At which share of Bi replaced by Sb does the lattice parameter a of AlBiO3 (R3c) come to 5.366 Å? We accept results within 0.001 Å. The calculations use HSE06 in the unnamed plane-wave code. The runs are limited to 0, 7.14, 12.5 and 25 %.

The first result, at 12.5 %, is 5.370 Å. The value is too high. With only one run, we do not know which direction helps. We try 7.14 % next and get 5.368 Å.

Fitting a straight line to the last two runs, we expect the target at about 1.8 %. We run at 0 %, as close as we can get. The result is 5.366 Å. That is close enough to the target of 5.366 Å. The search stops here.